Question: which of the 12 crystals of space group Pnma has a density of 10.71 g/cm³, within 0.30 g/cm³? I calculate the density with PBEsol in VASP, one candidate at a time. For all candidates the mean atomic mass is known beforehand, as listed here:

```
candidate  mean atomic mass (u)
SmScO3                       49
AlO2                         20
SrGe2O5                      39
PtGe                        134
Co2Si                        49
YAlRh                        73
PbF2                         82
Ni2Ge                        63
Rb                           85
Bi2S3                       103
Bi                          209
SnSe                         99
```

I go by a trend from earlier results for crystals of space group Pnma: the ones with a higher mean atomic mass mostly also have a higher density.

The first crystal I calculate is Rb, with a density of 1.57 g/cm³.

Below target, so I go to Bi, with a higher mean atomic mass of 209 u, and get 10.57 g/cm³.

This is the crystal sought. Search finished after two runs.